## Finding a target minimum optical phonon frequency among crystals that contain cadmium

We search 14 crystals that contain cadmium for a minimum optical phonon frequency of 86.81 cm⁻¹, within 3.00 cm⁻¹. Each candidate is calculated in turn with PET-OMat-S in UPET. The following table lists the bulk modulus of the candidates. All values come from earlier calculations.

```
candidate           bulk modulus (GPa)
SrGa2CdPd (P4/nmm)               56.46
Mg2CdBi2 (P-3m1)                 37.80
Ga2CdS4 (spinel)                 70.18
Mg2Cd3TeSe4 (Cm)                 42.24
CdPbSe2 (P6_3mc)                 30.15
ZnCdSeS (P3m1)                   52.32
CaCdFe4O8 (R3m)                 135.73
CdCo6Cu2Si3 (Cmmm)              171.34
ErYCdHg (F-43m)                  59.39
Zn2CdCuO4 (Amm2)                100.21
CdCuAgSnSe4 (I-4)                48.52
Mg4CdO5 (Cm)                    107.68
MgZn3Cd2O6 (P3m1)               108.48
CdCu2HgS4 (P3m1)                 61.50
```

Among crystals that contain cadmium, earlier results link a higher bulk modulus to a higher minimum optical phonon frequency in most cases. This guides the search.

ZnCdSeS is calculated first. It gives 48.17 cm⁻¹. Too low. The next candidate should have a higher bulk modulus. Zn2CdCuO4, at 100.21 GPa, gives 34.50 cm⁻¹. For Zn2CdCuO4, the value moved away from the target, contrary to the rule of thumb. The bulk modulus alone does not decide the result. We continue. Since the result is too low, CdCo6Cu2Si3 comes next. Its bulk modulus of 171.34 GPa is higher. The calculation gives 119.49 cm⁻¹. A linear estimate from the last two results points to a bulk modulus near 143.99 GPa. The closest remaining candidate is CaCdFe4O8 (135.73 GPa). Its result is 110.87 cm⁻¹. The value exceeds the target. A lower bulk modulus is called for. Mg4CdO5 has 107.68 GPa and gives 86.42 cm⁻¹. This is the crystal that was sought.